At which biaxial strain in the (001) plane does the minimum direct gap of PdH12C12N2Cl4 (P-1) come to 1.16 eV, within 0.01 eV? I settle this with LDA calculations in SIESTA. For the structures, I used those obtained earlier by relaxation with HSE06+D3. The protocol allows runs at -1, -0.5, 0, +0.5 and +1 % and at no other settings.

I begin with a run at 0 % and obtain 1.10 eV. The value is below the target, and one run does not show the direction. A second run at −0.5 % gives 1.13 eV. I estimate the target at about −1.00 % with a straight line through the previous two runs. Running at −1 %, the nearest setting, I obtain 1.15 eV. With this the target is met, and I close the search after three runs.